## A wanted band gap sought among crystals that contain zinc

To identify which of 12 crystals that contain zinc reaches a band gap of 3.331 eV, within 0.100 eV, the candidates are calculated in turn with rSCAN in VASP 6.6.1. Structures relaxed previously with r2SCAN were used for these calculations.

Known values of the mean atomic mass are given for all candidates in the following table.

| candidate | mean atomic mass (u) |
|---|---|
| ZnGeO2 (Cmmm) | 42.50 |
| Zn3SiGe2C3S3 (P31c) | 41.81 |
| ZnCdGe4O10 (Amm2) | 39.27 |
| ZnCdSi4O10 (Amm2) | 28.13 |
| ZnCr2O4 (spinel) | 33.34 |
| LiZn3 (P6_3/mmc) | 50.77 |
| ZnBeCd3Te4Se (C222) | 100.10 |
| Cu2ZnSnS4 (I-42m) | 54.93 |
| ZnHgO2 (Cmmm) | 74.49 |
| ZnCdO2 (Cmmm) | 52.45 |
| CaZn2 (P6/mmm) | 56.95 |
| Ca3ZnF8 (Pm-3m) | 28.13 |

For crystals that contain zinc, a higher mean atomic mass has mostly been found together with a smaller band gap. The next candidate is chosen on this basis.

1. The first candidate is ZnCr2O4, for which a band gap of 2.124 eV is obtained.
2. As the value is too low, ZnCdSi4O10 is calculated next, its mean atomic mass being lower at 28.13 u. The result is 3.295 eV.

This crystal matches the target of 3.331 eV, and the search is stopped.